## Setting the mean nearest-neighbour distance of CuAuSn2 (Imm2) through the biaxial strain in the (010) plane

For CuAuSn2 (Imm2), find the biaxial strain in the (010) plane that gives a mean nearest-neighbour distance of 2.6457 Å, within 0.0005 Å. Method PBEsol, program unnamed. The settings are limited to -1, 0, +1 and +2 %.

Start at 0 %, giving 2.6504 Å. The value is above target. One run does not show which way to go, so +2 % is tried next, giving 2.6454 Å. This is within tolerance, and the search ends after two runs.